Screening crystals of three elements for a target elastic constant C13

This workflow searches 10 crystals of three elements for one whose elastic constant C13 equals 148.56 GPa to within 5.00 GPa, calculating candidates one after another with PET-MAD-S 1.6 in UPET.

As a starting point, the workflow draws on earlier calculations of the volume per atom, listed here for every candidate.

```
candidate  structure  volume per atom (Å³)
Pb4CI4        I4/mmm                31.968
Cu2AgAu       I4/mmm                14.495
GaInSb2        P-4m2                31.923
HfMo3N4        P-3m1                10.464
TiWC            P3m1                12.447
Ba3PtO4       I4/mmm                18.142
In3Sb2P         P3m1                31.729
Si5Sn6C         P3m1                25.471
Cs3IBr2        P-6m2                51.544
Ge3SnPb4         R3m                33.722
```

For crystals of three elements, a larger volume per atom has mostly been found together with a lower elastic constant C13 in earlier results. The search uses this to decide which candidate to calculate next.

For Cu2AgAu, the first crystal calculated, the elastic constant C13 is 112.99 GPa.

Since the result lies below the target, a crystal with a smaller volume per atom is taken next: HfMo3N4, at 10.464 Å³, which gives 214.51 GPa.

Following a straight line through the previous two results, the target should lie at a volume per atom near 13.083 Å³. Of the crystals not yet calculated, TiWC (12.447 Å³) is closest, giving 151.44 GPa.

Since the result lies within the tolerance around the target of 148.56 GPa, this crystal is the one sought, and the search is complete.